For Si3Ge4Sn3 (R3m), the biaxial strain in the (11-20) plane is sought that gives a mean nearest-neighbour distance of 2.540 Å, with a tolerance of 0.001 Å. All runs use vdW-DF-C09 in SIESTA 5.4.2. The available settings are limited to 0, +1, +2 and +3 %, and each run uses one of these.

At +2 % the first result is 2.529 Å. At this stage the result is too low, and stretching a crystal usually moves its atoms apart. Setting +3 % is therefore run next. It gives 2.540 Å. With this result inside the tolerance, the search is concluded.